At which biaxial strain in the (0001) plane does the volume per atom of Sr2NCl (R-3m) come to 22.05 Å³, within 0.08 Å³? Calculations with PBE in GPAW answer this. Runs are possible at -4.5, -3, -1.5 and 0 % only.

A first run at 0 % returns 23.59 Å³. The current value is too high. It is known that stretching a crystal usually gives it more volume. This points the search to −3 %, and the run there gives 22.58 Å³.

A straight line through the two latest results meets the target near −4.6 %. The closest available setting is −4.5 %, which gives 22.07 Å³. This lies within the tolerance, so the search stops here.

The table that follows collects the runs described above in chronological order.

| strain (%) | volume per atom (Å³) |
|---|---|
| 0 | 23.59 |
| −3 | 22.58 |
| −4.5 | 22.07 |